Search over share of Hf replaced by Zr for a specified volume per atom of Hf3Sn3N8 (R-3m)

The aim is to establish, by PBEsol calculations in VASP, the share of Hf replaced by Zr at which the volume per atom of Hf3Sn3N8 (R-3m) equals 13.19 Å³ to within 0.02 Å³. The settings that can be calculated are 0, 33.3, 66.7 and 100 %. Values in between cannot be run.

At 100 % the result is 13.39 Å³.
Because the first setting was at the edge of the range and its value was too high, the remaining settings all lie in one direction. 33.3 % follows and returns 13.22 Å³.
Still short of the target, though moving towards it. At 0 %, further on, the result is 13.13 Å³.
The search ends without a match. Settings 0 % and 33.3 % are adjacent and bracket the target of 13.19 Å³, yet both fall outside tolerance. 33.3 % comes closest with 13.22 Å³, and linear interpolation places the target at roughly 22 %.